The search covers 11 crystals with the Heusler structure, looking for one with a Fermi velocity of 4.21 ×10⁵ m/s, within 0.20 ×10⁵ m/s. Each candidate is calculated separately with LDA in CP2K 2026.2. Earlier calculations give the volume per atom of each candidate, as listed below.

| candidate | volume per atom (Å³) |
|---|---|
| LaTlHg2 | 25.04 |
| TiInCu2 | 14.26 |
| MnNi2Si | 10.75 |
| MgCdAg2 | 17.48 |
| ZrInCu2 | 15.57 |
| MnNi2Ge | 11.26 |
| TiCo2Sn | 13.14 |
| YCu2Pb | 17.66 |
| MnNi2Sb | 13.00 |
| MnNi2Sn | 12.81 |
| ZnNi2Cu | 10.81 |

The search is guided by earlier results for crystals with the Heusler structure, in which a larger volume per atom usually came with a higher Fermi velocity.

The search starts with ZnNi2Cu, whose Fermi velocity turns out to be 6.29 ×10⁵ m/s. The value is above the target, so the next choice is MnNi2Si, with a smaller volume per atom of 10.75 Å³, and it gives 4.04 ×10⁵ m/s. The value lies within the tolerance, which makes this crystal the answer to the search.